### Which of the crystals of space group I-4 that contain selenium has the wanted volume per atom?

We search 8 crystals of space group I-4 that contain selenium for a crystal whose volume per atom is 24.346 Å³ to within 0.090 Å³. Each candidate is calculated separately with vdW-DF3-opt1, using Quantum ESPRESSO.

The table gives the known mean atomic mass of every candidate.

```
candidate	mean atomic mass (u)
Cu2ZnSnSe4	78.38
LiAgB2Se4	56.54
LiCdAgSiSe4	71.40
InCdAgSiSe4	84.88
Ga4SiGeSe2	67.19
CdCuAgSiSe4	78.47
MgAg2GeSe4	78.57
CdAgAuSiSe4	95.15
```

The choice is guided by earlier results for crystals of space group I-4 that contain selenium, in which a higher mean atomic mass mostly goes with a larger volume per atom. First, LiAgB2Se4 is calculated, with a result of 18.053 Å³. The result lies below the target, so we pick InCdAgSiSe4, whose mean atomic mass of 84.88 u is higher. Its result is 28.310 Å³. We next take LiCdAgSiSe4, whose mean atomic mass of 71.40 u is closest to the linear estimate of 73.93 u from the last two results. It gives 24.318 Å³. This matches the target of 24.346 Å³ within the tolerance, so this crystal is the one we were looking for, found after three runs.